Target: a mean nearest-neighbour distance of 2.6073 Å for Zr4Pt7Ge6 (Im-3m), within 0.0020 Å. Setting: pressure. Method: PET-OMAD-S in UPET. Calculations are available only at 0, 2.5, 5 and 10 GPa.

We start at 0 GPa. This gives 2.6558 Å. The current result is too high. It is known that pressure usually brings the atoms closer together. The search therefore moves to 5 GPa, which gives 2.6304 Å. A linear estimate from the last two runs gives about 9.5 GPa. We run at 10 GPa, the closest setting, and obtain 2.6083 Å. The target is reached within the tolerance. In total, three runs were made.